Biaxial strain in the (001) plane as a route to a target minimum direct gap in SiGeO4 (Cmmm)

The biaxial strain in the (001) plane is varied until the minimum direct gap of SiGeO4 (Cmmm) comes to 2.720 eV, within 0.020 eV. The runs use PBEsol in FLEUR. A run can be set up at 0, +1, +2 and +3 %, but not at any other setting.

The search starts at 0 %. The result is 3.042 eV. The result of the first run, taken at an end of the available settings, is too high. This leaves the settings on one side only. With +1 %, the calculation gives 2.915 eV. By a linear estimate from the last two runs, the target lies at about +2.5 %. The next run uses the nearest setting, +3 %, and gives 2.710 eV. That lies within the tolerance around the target of 2.720 eV. The search stops here.